# Setting the strain along [001] under uniaxial stress for a target uniaxial stress in RbKNb2O6 (P4/mmm)

We look for the strain along [001] under uniaxial stress that gives RbKNb2O6 (P4/mmm) a uniaxial stress of 3.2 GPa, within 0.6 GPa, using r2SCAN calculations in VASP. The available runs cover -1.6, -0.8, +0.8 and +1.6 % and nothing in between.

Starting from +1.6 %, the calculation gives 5.6 GPa. So far the result is too high, and more stretching needs more tensile stress. That points the search toward −0.8 %, where the value becomes −3.2 GPa. A linear estimate from the last two results points to about +0.95 %. We run the nearest available setting, +0.8 %, and get 2.9 GPa. This result falls inside the tolerance, and the search stops here.